## Strain along [010] under uniaxial stress required for a target volume per atom in TaW2 (Fmmm)

Calculations with EAM, carried out in LAMMPS 22 Jul 2025, were used to determine the strain along [010] under uniaxial stress at which the volume per atom of TaW2 (Fmmm) equals 16.53 Å³ within 0.01 Å³. Calculations are available only at the following settings: -0.75, 0, +0.75 and +1.5 %.

The search begins at +0.75 %, where the result is 16.50 Å³.

As stretching a crystal usually gives it more volume, and the value obtained so far was too low, the search continued with +1.5 %. The result was 16.55 Å³. The closest result, 16.55 Å³, was obtained with +1.5 %, but it is not within the tolerance. Neither is the result of the neighbouring setting. The two settings, +0.75 % and +1.5 %, give values on either side of 16.53 Å³, and a linear estimate places the target at approximately +1.20 %.